For AlIn3As4 (P-43m), we search for the shear strain between [110] and [001] that yields a mean nearest-neighbour distance of 2.563 Å within 0.001 Å, running PBE calculations in GPAW. Runs are available at 0, +1.5, +3 and +4.5 % and at no other settings.

Starting at 0 %, we find 2.567 Å.

With the first run at the edge of the range and its value too high, every remaining candidate lies on one side. The search turns to +3 % and obtains 2.561 Å.

The two most recent runs define a straight line that meets the target at about +2.0 %. The run at +1.5 %, the nearest available setting, gives 2.564 Å.

This is within the tolerance of the target value, so the search ends.